At which pressure does the lattice parameter a of CdPbTe2 (I4/mcm) come to 7.87 Å, within 0.02 Å? This is answered with calculations in SevenNet, using SevenNet-0. The only settings that can be computed are 0, 1.5, 3 and 4.5 GPa.

The first setting tried is 0 GPa. The calculation gives 8.22 Å. The current value is too high. From physics, pressure usually shortens the lattice parameters. The search therefore moves to 3 GPa. This run gives 7.97 Å. Drawing a straight line through the last two results gives about 4.2 GPa for the target. The nearest setting available is 4.5 GPa. It yields 7.88 Å. The result falls inside the tolerance. The search is complete.

The following table collects every run described so far. The rows follow the order of the calculations.

| pressure (GPa) | a (Å) |
|---|---|
| 0 | 8.22 |
| 3 | 7.97 |
| 4.5 | 7.88 |